Candidates among crystals that contain nitrogen with a prescribed minimum direct gap

Calculations with AM05 in SIESTA 5.4.2, performed for one candidate at a time, were used to find which of 12 crystals that contain nitrogen has a minimum direct gap of 4.236 eV, within 0.100 eV. The crystal structures used here had previously been relaxed with PBEsol.

The mean atomic mass of each candidate is already known and listed below.

```
candidate          mean atomic mass (u)
Si3N4 (P6_3/m)                    20.04
MgHfN2 (I4_1/amd)                 57.70
Ge2PNO (Cc)                       41.25
AlGa2N3 (Cm)                      34.74
ScAl2N3 (P3m1)                    23.49
YAl2InN4 (Pmmm)                   39.21
Y2GaN3 (P3m1)                     48.26
Si3N4 (P31c)                      20.04
Sc2GaN3 (I4/mmm)                  33.61
Si3Ge3N8 (R3)                     29.59
SiGe5N8 (R-3m)                    35.95
Sc5GaN6 (P-6m2)                   31.55
```

Guided by earlier results for crystals that contain nitrogen, candidates were chosen on the basis that a higher mean atomic mass mostly goes with a smaller minimum direct gap among them. For YAl2InN4, the first candidate, the calculated minimum direct gap is 1.184 eV. With the value below the target, we turned to Si3N4 (P6_3/m), whose mean atomic mass is lower at 20.04 u, giving 4.283 eV. Accordingly, this is the crystal being sought, found after two runs.